# Tuning the lattice parameter a of TiRuO4 (P2_1/c) by pressure

The question here is the pressure at which the lattice parameter a of TiRuO4 (P2_1/c) comes to 4.907 Å, within 0.003 Å. It is answered by calculations with MACE-MPA-0 in MACE 0.3.16. Calculations can be done at 0, 2.5, 5 and 10 GPa and at no other setting.

Starting at 5 GPa, the result is 4.892 Å. It is known that pressure usually shortens the lattice parameters. With the current value too low, the search continues at 2.5 GPa, which yields 4.908 Å. This is within the tolerance, and the search ends.